Here the density of Pt2TeSe2S (Pm) should come out at 9.65 g/cm³, within 0.01 g/cm³. The unknown is the biaxial strain in the (100) plane. We search for it with PBE+D3(BJ) runs in VASP. We can only run the calculations at -3.6, -2.4, -1.2 and 0 %.

A first calculation at -3.6 % gives 9.72 g/cm³. The result so far is too high. Physics gives a guide here: stretching a crystal usually lowers its density. Following it, we choose -2.4 % and obtain 9.70 g/cm³. From the last two runs, a linear estimate gives roughly +0.6 %. The closest setting we can use is 0 %. There the value is 9.59 g/cm³. A straight line through the last two runs reaches the target at about -1.3 %. The nearest setting available is -1.2 %. It gives 9.65 g/cm³. That lies within the tolerance. The search is complete after four runs.